The aim is a volume per atom of 14.44 Å³ for BaSrHf2O6 (P4/mmm), within 0.03 Å³, and the setting to vary is the share of Hf replaced by Zr. Each run is a MACE-MPA-0+D3(BJ) calculation in MACE. Keep in mind that the only settings I am able to compute are 0, 25, 50, 75 and 100 %.

To start, I take 100 % and get 14.85 Å³.

My first run used a setting at one end of the range, and the value came out too high. That leaves settings on one side only, so I try 75 % next, which gives 14.71 Å³.

If the value changed linearly, the target would be reached at about 27 %. The closest available setting is 25 %. It gives 14.43 Å³.

This is near enough to 14.44 Å³, and the search is finished.